Finding the biaxial strain in the (110) plane that gives Fe (I4/mmm) a set density

Find, with PBE in VASP, the biaxial strain in the (110) plane that gives Fe (I4/mmm) a density of 8.952 g/cm³ within 0.020 g/cm³. Runs can be made at -3.6, -2.4, -1.2 and 0 % only.

The run at 0 % comes out at 8.614 g/cm³. Because stretching a crystal usually lowers its density, a value that is too low calls for -1.2 %. Result: 8.711 g/cm³. Drawing a straight line through the last two results gives roughly -4.2 %. The closest setting, -3.6 %, yields 8.939 g/cm³. The target of 8.952 g/cm³ is met within the tolerance, and the search stops here.